This part looks for a crystal among 11 crystals of three elements whose band gap is 3.9 eV, with a tolerance of 0.2 eV. Candidates are calculated one after the other with B1WC, using VASP. The crystal structures used here had been relaxed beforehand with a different method, r2SCAN. The table below lists the known mean atomic mass for each of the candidates.

| candidate | mean atomic mass (u) |
|---|---|
| CaHF (P4/nmm) | 20.03 |
| TlAgTe (Pnma) | 146.62 |
| Al5GaSb6 (P-4m2) | 77.93 |
| Hf3TiSe8 (P1) | 101.26 |
| NaYO2 (R-3m) | 35.97 |
| ZnSiAs2 (I-42d) | 60.83 |
| Al6AsN5 (P31m) | 25.57 |
| YCuO2 (R-3m) | 46.11 |
| CuInS2 (P-4m2) | 60.62 |
| LuTaO4 (C2/c) | 69.99 |
| Ga2InP3 (Imm2) | 57.86 |

For crystals of three elements, previous calculations suggest that a higher mean atomic mass usually goes together with a smaller value of the band gap. The search made use of this trend.

For the first candidate, CuInS2, the calculated band gap is 1.0 eV. Since the result is below the target, a crystal with a lower mean atomic mass is chosen next. This is Al6AsN5, whose mean atomic mass is 25.57 u, and it gives 4.0 eV. This matches the target of 3.9 eV within the tolerance, so the search among the crystals ends here.